We want to find the biaxial strain in the (110) plane at which MnAl2Co (P4/mmm) has a density of states near the Fermi level of 0.716 states/eV per atom, allowing a tolerance of 0.005 states/eV per atom. The calculations use PBEsol in FLEUR MaX-R8.1. The calculations are restricted to the following settings: -2.4, -1.2, 0, +1.2 and +2.4 %.

The initial setting is 0 %, and it gives 0.649 states/eV per atom.

Because the value lies below the target and the direction is not yet known, we add a run at -2.4 %. It yields 0.623 states/eV per atom.

The last step went the wrong way, so the next run is at +1.2 %, on the other side. It gives 0.684 states/eV per atom.

A straight line through the last two runs reaches the target at about +3.1 %. The nearest available setting is +2.4 %, which gives 0.719 states/eV per atom.

This lies within the tolerance, which completes the search.